Target: a volume per atom of 8.06 Å³ for VN (NiAs type), within 0.01 Å³, to be reached by adjusting the biaxial strain in the (0001) plane. Runs use GFN1-xTB in tblite 0.8.0. The settings open to us are limited to -1, -0.5, 0, +0.5 and +1 %.

A first calculation at 0 % yields 8.09 Å³. Next run: −0.5 %, chosen because the value is too high and stretching a crystal usually gives it more volume. It gives 8.02 Å³. Neither −0.5 % nor 0 % is within the tolerance, although 8.06 Å³ falls between their results and no available setting lies between them. Best: 0 %, 8.09 Å³. Interpolating linearly gives about −0.21 %.